For WMo2C3 (P-6m2), we vary the pressure and calculate the density with PBEsol in VASP 6.6.1 until it meets 11.32 g/cm³, within 0.01 g/cm³. The search is limited to the settings 0, 3, 6 and 9 GPa.

Starting at 0 GPa, the calculation gives 11.15 g/cm³. The value so far is too low. Since pressure raises the density, the search moves to 6 GPa, which gives 11.32 g/cm³. The result matches the target of 11.32 g/cm³ within the tolerance, and the search stops after two runs.